The question here is which of 10 crystals with the cubic perovskite structure has a lattice parameter a of 4.11 Å, within 0.08 Å, where the lattice parameter a is calculated with TPSS in VASP one candidate at a time. Below, each candidate is shown with its mean atomic mass, known beforehand.

| candidate | mean atomic mass (u) |
|---|---|
| SrHfO3 | 62.82 |
| CsSnI3 | 126.46 |
| TiPbSe3 | 98.40 |
| TiPbS3 | 70.25 |
| CsMgF3 | 42.84 |
| PbZrO3 | 69.28 |
| PbTiO3 | 60.61 |
| TiSnO3 | 42.91 |
| CrPbO3 | 61.44 |
| TlGeI3 | 131.54 |

Since earlier results for crystals with the cubic perovskite structure show that those with a higher mean atomic mass mostly have a larger lattice parameter a, we let the mean atomic mass guide which candidate comes next.

The search begins with PbTiO3, at 3.94 Å. Because the result is too low, we choose PbZrO3 next, whose mean atomic mass of 69.28 u is higher. Its value is 4.16 Å. This is the crystal we were looking for, so the search ends here, after two runs.